## Finding a crystal with a given effective hole mass among crystals of three elements

Among 13 crystals of three elements, we looked for a crystal whose effective hole mass came to 0.70 mₑ, to within 0.10 mₑ, running PBE in SIESTA for one candidate at a time.

From earlier calculations we already had the minimum direct gap of each candidate, listed below.

| candidate | structure | minimum direct gap (eV) |
|---|---|---|
| VCoSi | half-Heusler | 1.1 |
| TaCu3Se4 | P-43m | 2.0 |
| HfTiO4 | I-4m2 | 2.5 |
| Li2PtH4 | I4/mmm | 2.2 |
| Cu7AgO4 | C2/m | 0.5 |
| GaIn2P3 | Cc | 0.8 |
| Mg2SeS | P4/mmm | 2.2 |
| Si3GeO8 | Pmmm | 3.1 |
| Zn2CdTe3 | Imm2 | 1.0 |
| Al8AsP7 | Cm | 1.5 |
| ZnSiO3 | Imm2 | 2.4 |
| Al4As3P | Amm2 | 1.5 |
| LuScF6 | P-3m1 | 5.8 |

We relied on a trend from earlier results for crystals of three elements: a larger minimum direct gap mostly came with a larger effective hole mass.

1. Our first calculation was for Si3GeO8 and gave an effective hole mass of 1.32 mₑ.
2. It was too high, so we went for a crystal with a smaller minimum direct gap. That was Li2PtH4, at 2.2 eV, and it came out at 1.25 mₑ.
3. Since the result was above the target, we moved to a smaller minimum direct gap and took Al8AsP7 (1.5 eV), which gave 0.32 mₑ.
4. Joining the last two results with a straight line, we put the target at a minimum direct gap of roughly 1.8 eV. We took TaCu3Se4, the closest one left at 2.0 eV, and got 0.71 mₑ.

This was the crystal we wanted, so we stopped there.